Strain along [001] under uniaxial stress needed for a chosen band gap in GeSn3O8 (Cmmm)

Question: at which strain along [001] under uniaxial stress does the band gap of GeSn3O8 (Cmmm) come to 2.573 eV, within 0.010 eV? I answer it with HSE06@PBE calculations in GPAW 26.7.0. Structural relaxation was done separately, with PBE. I have no settings other than -3, -2, -1 and 0 % to work with.

I begin with -1 % and get 2.410 eV. Too low, direction unknown. I try -3 % and get 2.575 eV. That is within the tolerance, so I stop here. Between the runs, the exact target of 2.573 eV would lie at about -2.98 %.